Using PBEsol in VASP, runs at several settings of the biaxial strain in the (100) plane are made until the minimum direct gap of GaAsP2Se6 (P2_1) lies within 0.01 eV of 0.40 eV. Calculations are available only at -2, -1, 0, +1 and +2 %.

The first run, at 0 %, gives 0.44 eV. The result is too high. With only one point the direction is unknown, so the next run is at +2 %, giving 0.53 eV. A linear estimate from the last two runs places the target near -0.9 %. The closest setting that can be run is -1 %, and it gives 0.40 eV. The target value 0.40 eV is reached within the tolerance, which ends the search.